Aim: find the biaxial strain in the (001) plane at which the density of Cs2SnPbI6 (Pmc2_1) reaches 5.626 g/cm³, within 0.006 g/cm³. Calculations with PET-OMAD-S+D3(BJ) in UPET answer this. The choice of setting is limited to -0.75, 0, +0.75 and +1.5 %.

The first run, at 0 %, gives 5.660 g/cm³. Result so far: too high. From physics, stretching a crystal usually lowers its density. The search therefore continues with +1.5 %, which gives 5.584 g/cm³.

From the last two runs, a straight line puts the target at about +0.67 %. At +0.75 %, the closest setting, the run gives 5.623 g/cm³. The target 5.626 g/cm³ is met within the tolerance. The search ends here.